# Effect of thickness of a film with (0001) faces on the mean nearest-neighbour distance of TaSi (P6_3/mmc)

The question is which thickness of a film with (0001) faces brings the mean nearest-neighbour distance of TaSi (P6_3/mmc) to 2.4340 Å, within 0.0030 Å. It is answered with LDA in VASP 6.6.1. The data set covers 4.9, 9.8, 14.8 and 19.7 Å and no other settings.

We start at 9.8 Å. This gives 2.4480 Å. This is above the target, and the direction is not yet known. The next run is at 4.9 Å and gives 2.4989 Å. Going the other way, the next run is at 19.7 Å. It gives 2.4353 Å. This matches the target of 2.4340 Å within the tolerance. The search stops after three runs.